Target: a uniaxial stress of 0.291 GPa for Al4SbAs2P (Pmm2), with a tolerance of 0.070 GPa. We vary the strain along [001] under uniaxial stress and calculate each case with PBEsol in GPAW 26.7.0. Only -1, -0.5, +0.5 and +1 % are possible settings for a run here.

The first run, at +1 %, gives 0.683 GPa. The value so far is too high. Since more stretching needs more tensile stress, the next setting to try is -0.5 %, and it gives -0.330 GPa.

Drawing a line through the last two points puts the target near +0.42 %. We take +0.5 %, the closest option, and get 0.337 GPa. The result matches 0.291 GPa within the tolerance, which ends the search after three runs.